Using r2SCAN in the unnamed plane-wave code, we look for the share of Te replaced by S at which ZnHg2Te3 (Imm2) reaches a lattice parameter c of 5.76 Å, allowing a deviation of 0.03 Å. We cannot choose the setting freely, because runs are possible only at 0, 33.3, 66.7 and 100 %.

Our first run is at 0 %. It gives 6.43 Å. Since the first run, made at the end of the range, gave a value that was too high, every setting that could lower it lies on the same side. We take 33.3 % next and find 6.18 Å.

A straight line through the last two runs reaches the target at about 89 %. The nearest setting available is 100 %, which gives 5.78 Å. Since this lies within the tolerance, no further runs are needed. In total the search took three runs.